**Screening crystals of space group R3m by band gap**

The task is to find, among 11 crystals of space group R3m, one whose band gap is 0.360 eV within 0.040 eV. The band gap comes from rSCAN calculations in VASP 6.6.1, run for one candidate at a time. Before these calculations, the structures had been relaxed with PBE+D3(BJ).

The mean atomic mass is already known for every candidate and is listed below.

| candidate | mean atomic mass (u) |
|---|---|
| MoS2 | 53 |
| WS2 | 83 |
| BiSb3Te2Se4 | 115 |
| Ti2BrN2Cl | 40 |
| SiPbN2 | 66 |
| GaTlSeS | 96 |
| InSe | 97 |
| SiGeN2 | 32 |
| BaSiN2 | 48 |
| ScSb3Te2Se4 | 98 |
| WSeS | 98 |

In earlier results for crystals of space group R3m, the mean atomic mass and the band gap mostly move in opposite directions. A higher mean atomic mass therefore points to a smaller band gap, and that guides the choice. First up is SiGeN2. Its band gap comes out at 1.954 eV. To bring the value down, the next candidate has a higher mean atomic mass: BiSb3Te2Se4 (115 u). The result is 0.340 eV. This is close enough to 0.360 eV, and the search ends here after two runs.